We sought the pressure at which the density of RuMoTe2Se2 (P2/m) reaches 7.914 g/cm³, within 0.020 g/cm³, using PET-OMat-S calculations in UPET. Within this study, runs can be made at 0, 1, 2 and 4 GPa and at no other setting.

The first run, at 0 GPa, gives 7.759 g/cm³.

At this stage the result was too low. It is known that pressure raises the density, so 1 GPa was chosen next, giving 7.842 g/cm³.

From a straight line through the two most recent points, the target lies at roughly 1.9 GPa. At 2 GPa, the closest setting available, we obtain 7.920 g/cm³.

No further settings were tried, as this value falls within the tolerance. The search thus required three runs.